Work function of Tc (fcc) as a function of thickness of a film with (001) faces

This section records a search for the thickness of a film with (001) faces at which the work function of Tc (fcc) equals 4.546 eV to within 0.010 eV. All runs used PBE in Quantum ESPRESSO. I can only run the calculation at the following settings: 3.9, 7.7, 11.6 and 15.5 Å.

I started at 3.9 Å, which gives 4.218 eV. At the extreme setting used first, the result was too low. I therefore turned to the remaining side and ran 7.7 Å, which gives 4.454 eV. That was the right direction, but not far enough. The next run, at 15.5 Å, gives 4.542 eV. With this result the search is finished, after three runs in total.

All runs are collected in the following table in the order in which they were carried out.

| thickness (Å) | work function (eV) |
|---|---|
| 3.9 | 4.218 |
| 7.7 | 4.454 |
| 15.5 | 4.542 |